This entry searches for the share of As replaced by P at which BAs (wurtzite) has a volume per atom of 13.52 Å³, within 0.10 Å³. All runs use PBEsol in the unnamed code. Runs are available only at 0, 25, 50, 75 and 100 %.

The first run is at 25 %. It gives 13.01 Å³.

That is too low. One run does not show which way to go. A second run is made at 50 %. It gives 12.50 Å³.

Wrong direction. So the next run is at 0 %, on the other side. Result: 13.53 Å³.

This meets the target of 13.52 Å³. No further runs.

An interpolation between the runs puts exactly 13.52 Å³ at about 0.5 %.

For reference, the table repeats all runs in the order they were carried out.

| share replaced (%) | volume per atom (Å³) |
|---|---|
| 25 | 13.01 |
| 50 | 12.50 |
| 0 | 13.53 |